### Finding the share of Fe replaced by Ni at which GaFe3N (Pm-3m) reaches a set lattice parameter a

This search concerns GaFe3N (Pm-3m): which share of Fe replaced by Ni gives a lattice parameter a of 3.795 Å, within 0.001 Å? Each run is a PBE calculation in Quantum ESPRESSO 7.5. The settings available for the runs are 33.3, 66.7, 83.3 and 100 %, and no others.

First setting: 83.3 %. Result: 3.788 Å. This falls short of the target. A second run at 66.7 % shows how the value responds, giving 3.789 Å. This moved in the right direction, though not far enough. The next run is further on, at 33.3 %, and gives 3.795 Å. That is within the tolerance, and the search ends after three runs.